The task is to find, among 14 crystals that contain cobalt, one with a density of states near the Fermi level of 0.623 states/eV per atom, give or take 0.040 states/eV per atom. Each candidate is calculated in turn with PBEsol in SIESTA. Before these calculations, the structures had already been relaxed with LDA. Each candidate comes with a known mean atomic mass:

| candidate | structure | mean atomic mass (u) |
|---|---|---|
| CoNi4Pt2Ru | Pmmm | 98.12 |
| FeCo5Pd2 | P3m1 | 70.42 |
| CoGe | NiAs type | 65.78 |
| CoRh | Cmmm | 80.92 |
| ZnCo6GeC2 | P4/mmm | 51.56 |
| CoNi2Pd3 | C2/m | 82.60 |
| YFe2CoH6 | Amm2 | 26.56 |
| CrCoAs | P4/nmm | 61.95 |
| Ti2CoCu | P2_1/m | 54.55 |
| CoNi4PdPt2 | Pmmm | 98.79 |
| MnCoNi3Pt3 | P-4m2 | 109.40 |
| NbAl6Co | C2/m | 39.22 |
| Ca2FeCoO6 | Fm-3m | 29.09 |
| CoAg | WC type | 83.40 |

Earlier results for crystals that contain cobalt show a pattern. Those with a higher mean atomic mass mostly have a higher density of states near the Fermi level. That helps steer the search.

The first candidate is CoAg. Its density of states near the Fermi level comes out at 1.173 states/eV per atom. The result is too high. The next pick is ZnCo6GeC2, with a lower mean atomic mass of 51.56 u. It returns 0.591 states/eV per atom. It lies within the tolerance, so this is the crystal that was sought. The search took two runs.